Using the unnamed code with HSE06, we search for the share of Ti replaced by Sr giving Ti (hcp) a lattice parameter a of 2.946 Å, within 0.002 Å. The available settings are 0, 2.08, 3.12 and 5.56 %, and runs are limited to these.

We start at 3.12 % and obtain 2.958 Å. The value is above the target. With only one point, the direction is unclear, so we try 0 % and get 2.928 Å. From a straight line through the two latest results, the target should lie near 1.9 %. The closest setting, 2.08 %, gives 2.947 Å. That is close enough to the target of 2.946 Å, and the search stops here.